Which of the crystals that contain vanadium has the density we are after?

This example shows how to search 10 crystals that contain vanadium for a density of 7.63 g/cm³, to within 0.10 g/cm³, by calculating the density of one candidate at a time with PBEsol in VASP 6.6.1. The table below lists the mean atomic mass of each candidate, which is already known.

| candidate | structure | mean atomic mass (u) |
|---|---|---|
| VCo2PdSi2 | P2_1/m | 55 |
| V2In | I4/mmm | 72 |
| Ta5NbV2S12 | P321 | 74 |
| VSb2 | I4/mcm | 98 |
| Zr2Ti2VN5 | R3m | 40 |
| Ti2VCN2 | C2/m | 31 |
| VMnO4 | Cmmm | 28 |
| HfV3O8 | Pmmm | 38 |
| TaNb2VN4 | R-3m | 59 |
| VCr2N3 | P-6m2 | 33 |

For crystals that contain vanadium, earlier results suggest that the density is mostly higher where the mean atomic mass is higher. This is our guide in choosing the next candidate.

The first candidate is VCr2N3. Its density comes out as 6.82 g/cm³. That falls short of the target, so we choose a candidate with a higher mean atomic mass, namely Zr2Ti2VN5 at 40 u. The calculation gives 6.54 g/cm³. This time the rule of thumb fails: Zr2Ti2VN5 is further from the target than before. So mean atomic mass is not all that counts, and we keep going. We are below the target, so we go to TaNb2VN4, whose mean atomic mass is higher at 59 u. This gives 9.82 g/cm³. The result is above the target, so the next candidate should have a lower mean atomic mass. We choose VCo2PdSi2, with 55 u, and get 7.68 g/cm³. That falls within the tolerance, so the search among the crystals is complete.